**Searching among crystals of space group I-4 for a given band gap**

Which of 14 crystals of space group I-4 reaches a band gap of 4.243 eV, within 0.100 eV, is settled by calculation. With PBE in GPAW, the candidates are treated one at a time. The following table gives, for each candidate, the mean nearest-neighbour distance obtained in earlier calculations.

| candidate | mean nearest-neighbour distance (Å) |
|---|---|
| HfGe5N8 | 1.8818 |
| LiIn2AgS4 | 2.4916 |
| Li2AlBS4 | 2.1171 |
| MgZnGaCuS4 | 2.3530 |
| LiIn2AgSe4 | 2.6085 |
| InCuGeS4 | 2.3074 |
| BaCoSnTe4 | 2.7752 |
| ScZr2TaO8 | 2.0141 |
| BAsO4 | 1.5219 |
| LiIn2AgTe4 | 2.7971 |
| SrZrSnPbO6 | 2.1953 |
| ZrHfSi2O8 | 1.7537 |
| SrCaTiSnO6 | 2.0953 |
| HgAl2Se4 | 2.4687 |

In earlier results for crystals of space group I-4, the crystals whose mean nearest-neighbour distance is larger mostly have a band gap that is smaller. This trend guides the choice.

We begin with Li2AlBS4 and obtain 3.139 eV. Since the value is too low, the next candidate is HfGe5N8, with a smaller mean nearest-neighbour distance of 1.8818 Å. Its result is 1.161 eV. With HfGe5N8 the value moved the wrong way. The mean nearest-neighbour distance guides the search, but it does not decide everything, and we carry on. To bring the value up, we move to a smaller mean nearest-neighbour distance and take BAsO4, at 1.5219 Å. The calculation gives 4.292 eV. This crystal satisfies the search, which ends here after three runs.